# Finding the biaxial strain in the (100) plane that gives BaCaVO4 (I4mm) a target density

At which biaxial strain in the (100) plane does the density of BaCaVO4 (I4mm) reach 5.26 g/cm³, within 0.02 g/cm³? We answer this with PBEsol calculations in VASP 6.6.1. We can only run the calculation at the following settings: -3, -1.5, 0, +1.5 and +3 %.

The first run, at +1.5 %, gives 5.16 g/cm³. At this point the value is too low. Recall that stretching a crystal usually lowers its density. Following this, we move to −1.5 %, which gives 5.36 g/cm³.

Fitting a straight line through the last two results gives about 0.0 %. The next run is at 0 %, as close as we can get, and it gives 5.26 g/cm³. Since this lies within the tolerance, we stop here.

The following table summarises the runs discussed so far, from first to last.

```
strain (%)  density (g/cm³)
1.5                    5.16
−1.5                   5.36
0                      5.26
```